We determine the pressure for which the lattice parameter a of In3TeSeS (Cm) equals 20.144 Å within 0.020 Å, and we do so by running SevenNet-0+D3(BJ) calculations in SevenNet 0.13.0. The calculations are possible at 0, 1.5, 3 and 4.5 GPa and at no other setting.

At 4.5 GPa, our first run yields 19.924 Å. So far the result is too low. We know that pressure usually shortens the lattice parameters. This points to 3 GPa, which yields 19.974 Å. The last change helps but falls short, so the next run goes further, to 1.5 GPa. It yields 20.130 Å. Since the value is within the tolerance, the search ends.